Among 10 crystals of three elements, we look for a maximum zone-centre phonon frequency without LO shift of 436.69 cm⁻¹. A deviation of up to 20.00 cm⁻¹ is accepted. Candidates are calculated one by one with PBEsol, using Quantum ESPRESSO.

Here is the bulk modulus for each candidate, taken from earlier calculations.

```
candidate                  bulk modulus (GPa)
TiZnN2 (P3m1)                          215.39
RbAgS (P4/nmm)                          30.53
Ti2N2O (Cmc2_1)                        101.63
RbZnF3 (cubic perovskite)               79.29
CdAgSb (half-Heusler)                   73.85
NbCu3S4 (P-43m)                         46.72
NiIrSi2 (Pmc2_1)                       203.47
HfGaNi2 (Heusler)                      178.96
ZnGeP2 (I-42d)                          83.86
ZrHf3N4 (P4/mmm)                       284.97
```

Among crystals of three elements, earlier results link bulk modulus and maximum zone-centre phonon frequency without LO shift: those with a higher bulk modulus mostly have a higher maximum zone-centre phonon frequency without LO shift. This helps us pick.

The search begins with HfGaNi2, which gives 196.78 cm⁻¹. The result is below the target. Next: a crystal with a higher bulk modulus, namely ZrHf3N4 (284.97 GPa). Result: 546.61 cm⁻¹. Since the result is too high, we choose a crystal with a lower bulk modulus. This is TiZnN2, at 215.39 GPa. Its result is 700.13 cm⁻¹. For TiZnN2, the value moved the wrong way. The bulk modulus alone does not decide the result. We continue. Since the result is too high, we choose a crystal with a lower bulk modulus. This is NiIrSi2, at 203.47 GPa. Its result is 438.14 cm⁻¹. This crystal meets the target of 436.69 cm⁻¹. The search ends after four runs.